**Searching among crystals of space group R3 for a target formation energy**

We search among 10 crystals of space group R3 for a crystal with a formation energy of -1.717 eV/atom, within 0.080 eV/atom. We calculate the formation energy for one candidate at a time with PBEsol in the unnamed code. The table below gives the volume per atom of every candidate from earlier calculations.

| candidate | volume per atom (Å³) |
|---|---|
| SrSiP | 22.782 |
| Ni3RuSi4 | 11.512 |
| CrFe3Si4 | 10.968 |
| TiFe2BiO6 | 11.463 |
| MgZnGe2O6 | 9.857 |
| MgZnSn2O6 | 11.383 |
| MgZnSi2O6 | 8.923 |
| AlGaIn2S6 | 19.680 |
| ScAl2InO6 | 9.978 |
| Ni4Si3Ge | 11.526 |

Earlier results for crystals of space group R3 show that those with a larger volume per atom mostly have a higher formation energy, and this guides the choice of candidates. The first candidate is Ni4Si3Ge, whose formation energy comes out at -0.416 eV/atom. This is too high, so we turn to a crystal with a smaller volume per atom: MgZnSi2O6, with a volume per atom of 8.923 Å³, gives -2.542 eV/atom. A linear estimate from the last two results places the target near a volume per atom of 9.933 Å³. The nearest remaining candidate, ScAl2InO6 with 9.978 Å³, yields -2.817 eV/atom. The result for ScAl2InO6 moves away from the target, against the rule of thumb, so the volume per atom is not all that counts. We continue the search. Since the result is too low, the next candidate has a larger volume per atom. TiFe2BiO6 (11.463 Å³) gives -1.670 eV/atom. The crystal thus meets the target of -1.717 eV/atom, and no further candidate is needed.